**Searching among crystals of space group I4mm that contain nitrogen for a target density of states near the Fermi level**

Among 9 crystals of space group I4mm that contain nitrogen, a crystal is sought with a density of states near the Fermi level of 0.343 states/eV per atom, within a tolerance of 0.020 states/eV per atom. The density of states near the Fermi level of each candidate is calculated in turn with PBE, using VASP. Earlier calculations provide the mean nearest-neighbour distance for every candidate, as given in the following table.

```
candidate   mean nearest-neighbour distance (Å)
ZrNbCrN3                                 2.0896
Zr2Ta3C2N3                               2.2208
Zr2V3C2N3                                2.0712
Zr2Nb3C2N3                               2.2239
GaInSbN3                                 2.1633
Fe2NiNO                                  1.9385
ZrHf2C2N                                 2.2939
Hf2NbC2N                                 2.2630
HfTiNbN3                                 2.1461
```

Among crystals of space group I4mm that contain nitrogen, a larger mean nearest-neighbour distance has in earlier results mostly gone together with a lower density of states near the Fermi level. The search draws on this tendency.

The first candidate is GaInSbN3, for which the density of states near the Fermi level comes out as 0.233 states/eV per atom.

This result is too low, so a crystal with a smaller mean nearest-neighbour distance is taken next: ZrNbCrN3, with a mean nearest-neighbour distance of 2.0896 Å. It gives 0.385 states/eV per atom.

A straight line through the last two results places the target at a mean nearest-neighbour distance of about 2.1100 Å. Of the remaining candidates, HfTiNbN3 comes closest, with 2.1461 Å, and gives 0.362 states/eV per atom.

This crystal is therefore the one sought, and the search ends.